Among 15 crystals that contain phosphorus, the question is which has a maximum zone-centre phonon frequency without LO shift of 1080.92 cm⁻¹, within 30.00 cm⁻¹. To answer it, candidates are calculated in turn with r2SCAN in VASP 6.6.1.

Earlier calculations give the volume per atom for every candidate, as listed below.

| candidate | volume per atom (Å³) |
|---|---|
| InTlP2 (R3m) | 26.62 |
| InB2PN2 (P3m1) | 11.12 |
| TaP (rock salt) | 16.06 |
| P2SeO2 (I4/mmm) | 12.65 |
| Ga4As3P (Amm2) | 22.08 |
| AlP (P4_2/mnm) | 21.42 |
| Ca3Ag3SbP2 (P-6) | 21.63 |
| B6P (R-3m) | 8.71 |
| BaPbPBr (Pmm2) | 44.70 |
| AlGaIn2P4 (P-4m2) | 22.89 |
| AlGaAsP (R3m) | 21.57 |
| Ga2SbP (P-4m2) | 24.31 |
| Ga3Sb2P (I-4m2) | 25.77 |
| Ba2BiPO6 (Fm-3m) | 13.56 |
| B4Sb3P (P-43m) | 16.32 |

For crystals that contain phosphorus, previous results suggest a simple guide: where the volume per atom is larger, the maximum zone-centre phonon frequency without LO shift is mostly lower. The candidates are picked with this in mind.

We begin with B4Sb3P. Its maximum zone-centre phonon frequency without LO shift comes out as 673.57 cm⁻¹. That is too low, so the next candidate has a smaller volume per atom: B6P, with 8.71 Å³. It gives 1064.31 cm⁻¹. This is close enough to 1080.92 cm⁻¹, so this crystal is the answer to the search.